We sought the crystal among 10 crystals of three elements whose formation energy is -0.7465 eV/atom, within 0.0600 eV/atom. The formation energy was calculated for one candidate at a time with PBE in Quantum ESPRESSO. For all candidates, the mean atomic mass is known in advance, as listed below.

```
candidate  structure  mean atomic mass (u)
NiWSi4          C2/m                    59
CdCo2O3        I-4m2                    46
V3RuO6           R3m                    35
NbRu2N3        P-3m1                    56
Na2MnCl4        Pbam                    35
Pd4Se5S3          R3                    76
V4Cu2O11        C2/m                    30
AgAuSn        I4/mmm                   141
ZrSiC2        Pmc2_1                    36
Ge2Sb2Te5         P1                   114
```

The search is guided by a trend seen in earlier results for crystals of three elements. In these, a higher mean atomic mass is mostly accompanied by a higher formation energy.

The first calculation, for Pd4Se5S3, gave -0.2153 eV/atom.

With the result above the target, we turned to CdCo2O3, whose mean atomic mass of 46 u is lower. It yielded -0.7167 eV/atom.

After two runs, CdCo2O3 gave -0.7167 eV/atom, which meets the target of -0.7465 eV/atom.